Adjustment of strain along [100] under uniaxial stress to reach a target mean nearest-neighbour distance in MnFe2Co (C2/m)

The question considered here is the strain along [100] under uniaxial stress at which MnFe2Co (C2/m) attains a mean nearest-neighbour distance of 2.404 Å, with a tolerance of 0.002 Å. Calculations with MEAM, carried out in LAMMPS 22 Jul 2025, are used to answer it. Calculations are available only at -3.6, -2.4, -1.2 and 0 %.

Starting at −1.2 %, the calculation gives 2.426 Å. Because stretching a crystal usually moves its atoms apart, a value that is too high points to −3.6 % as the next setting. This run gives 2.397 Å. Since the runs at −3.6 % and −1.2 % bracket the target, a setting between them is taken next. At −2.4 % the value is 2.409 Å. Although 2.404 Å lies between the results for −3.6 % and −2.4 %, which are adjacent among the available settings, both results lie outside the tolerance. The best available setting is therefore −2.4 %, with 2.409 Å. Linear interpolation between the two gives approximately −2.9 % as the point where the target would be met.

All runs are listed in the following table in the order of their execution.

\begin{tabular}{lr}
\hline
strain (\%) & mean nearest-neighbour distance (Å) \\
\hline
-1.2 & 2.426 \\
-3.6 & 2.397 \\
-2.4 & 2.409 \\
\hline
\end{tabular}